### Crystals of space group Pmm2 that contain silver screened for a target bulk modulus

A crystal with a bulk modulus of 97 GPa (tolerance 2 GPa) is sought among 13 crystals of space group Pmm2 that contain silver. Each candidate is calculated in turn, using MACE-MPA-0 in MACE.

Earlier calculations give the mean nearest-neighbour distance of all candidates. They are collected in the following table.

| candidate | mean nearest-neighbour distance (Å) |
|---|---|
| AlAg6Sn | 2.8940 |
| AlAg6Sb | 2.8961 |
| Al5NiAg2 | 2.6149 |
| In2CuAg | 2.8325 |
| Co2AgIr | 2.5529 |
| AlAg6Pb | 2.8933 |
| CuAg5Sn2 | 2.9218 |
| NiCu2Ag3Sn2 | 2.7301 |
| InCuAgAu | 2.8384 |
| Al2CuAg | 2.6812 |
| Cu6Ag6Sn3Sb | 2.7875 |
| Ba2CoAgAs2 | 2.7731 |
| CoAg2Sn | 2.8065 |

For crystals of space group Pmm2 that contain silver, a larger mean nearest-neighbour distance has mostly been found together with a lower bulk modulus in earlier results. The next candidate was selected on this basis.

1. AlAg6Pb is calculated first: 66 GPa.
2. This is too low, so a crystal with a smaller mean nearest-neighbour distance is taken next: Ba2CoAgAs2, with 2.7731 Å. It gives 43 GPa.
3. The result for Ba2CoAgAs2 moved away from the target, against the rule of thumb. The mean nearest-neighbour distance is therefore not all that counts. The search is continued. To raise the value, Co2AgIr is calculated (mean nearest-neighbour distance 2.5529 Å, smaller): 149 GPa.
4. The target corresponds, by a straight line through the two latest results, to a mean nearest-neighbour distance of about 2.6609 Å. Al2CuAg is closest at 2.6812 Å. It gives 98 GPa.

This result meets the target of 97 GPa, so the crystal sought has been found, after four runs.